We seek the biaxial strain in the (110) plane at which the mean nearest-neighbour distance of Si3N4 (I-43d) equals 1.7307 Å to within 0.0020 Å. The calculations use PBEsol as implemented in VASP. Runs are limited to -4.5, -3, -1.5 and 0 %, and no intermediate settings are available.

We begin at 0 %, which gives 1.7478 Å. Physically, stretching a crystal usually moves its atoms apart. As the value so far is too high, the next run was made with -3 %, which yields 1.7176 Å. The last two results define a straight line that meets the target at about -1.7 %. At -1.5 %, the nearest setting available, the value is 1.7321 Å. The deviation from the target is now within the tolerance. In all, three runs were made.